This section searches 8 crystals with the cubic perovskite structure for a band gap of 2.52 eV within 0.10 eV, calculating one candidate at a time with rSCAN in GPAW 26.7.0. The crystal structures had previously been relaxed with PBE.

Known values of the mean atomic mass for the candidates are as follows.

\begin{tabular}{lr}
\hline
candidate & mean atomic mass (u) \\
\hline
LaAlO3 & 43 \\
RbSnBr3 & 89 \\
CsHgF3 & 78 \\
KTaO3 & 54 \\
CsSnBr3 & 98 \\
CsCaF3 & 46 \\
KNbO3 & 36 \\
RbNbF3 & 47 \\
\hline
\end{tabular}

The selection relies on a trend found earlier for crystals with the cubic perovskite structure: a higher mean atomic mass mostly accompanies a smaller band gap. Starting with CsSnBr3, one obtains 0.82 eV. The result falls short of the target. The next candidate is therefore CsHgF3, whose mean atomic mass is lower at 78 u. Its result is 1.45 eV. By a linear estimate, the target corresponds to a mean atomic mass of about 44 u. The candidate nearest to this, LaAlO3 at 43 u, yields 3.95 eV. Since the value is too high, the search moves to a higher mean atomic mass and takes KTaO3 (54 u), which yields 2.53 eV. Since this crystal matches the target of 2.52 eV, the search concludes with it.